# Finding the biaxial strain in the (0001) plane that gives Ti2SiC (R-3m) a desired volume per atom

Calculations with SevenNet-l3i5 in SevenNet 0.13.0 are used to determine the biaxial strain in the (0001) plane at which Ti2SiC (R-3m) reaches a volume per atom of 13.12 Å³, allowing a deviation of 0.03 Å³. Calculations are available only at -1.6, -0.8, 0, +0.8 and +1.6 %, so the answer can be given only in terms of these settings.

A first calculation at -1.6 % gives a value of 12.70 Å³. It is established that stretching a crystal usually gives it more volume. As the value found up to this point is too low, the search continued at -0.8 %, where the calculation gave 12.84 Å³.

The last two runs, joined by a straight line, suggest that the target lies at about +0.80 %. The next run therefore uses +0.8 %, the nearest setting available, and gives 13.11 Å³. With this value inside the tolerance, the search is complete, having taken three runs in total.

The complete sequence of runs set out above is given in the table below, from the first calculation to the last.

| strain (%) | volume per atom (Å³) |
|---|---|
| -1.6 | 12.70 |
| -0.8 | 12.84 |
| 0.8 | 13.11 |